## Search over biaxial strain in the (0001) plane for a target volume per atom in AlGa5N6 (P3m1)

Calculations with PBEsol in Quantum ESPRESSO 7.5 were run to find the biaxial strain in the (0001) plane that brought the volume per atom of AlGa5N6 (P3m1) to 11.418 Å³ within 0.040 Å³. Runs were restricted to -2.4, -1.2, 0, +1.2 and +2.4 %.

At 0 %, the initial run yielded 11.227 Å³. It was known that stretching a crystal usually gives it more volume. As the current value was too low, the search moved to +1.2 %, which gave 11.429 Å³. That value lay within the tolerance, and the search was closed. The runs, interpolated, gave about +1.13 % as the setting for exactly 11.418 Å³.